The question to be answered is at which biaxial strain in the (100) plane the band gap of BiSbAs2O10 (P-1) reaches 1.164 eV, within 0.020 eV. It is answered by calculations with PBE in VASP. It is assumed that runs are possible at -2, -1, 0, +1 and +2 % and at no other settings.

A starting value of 1.086 eV is obtained at 0 %. A value below the target is obtained, and a second point is needed to see the trend. At -1 %, the result is 1.173 eV. The required value, 1.164 eV, is reproduced within the tolerance, and the search is concluded. Interpolation between the calculated points places exactly 1.164 eV at roughly -0.90 %.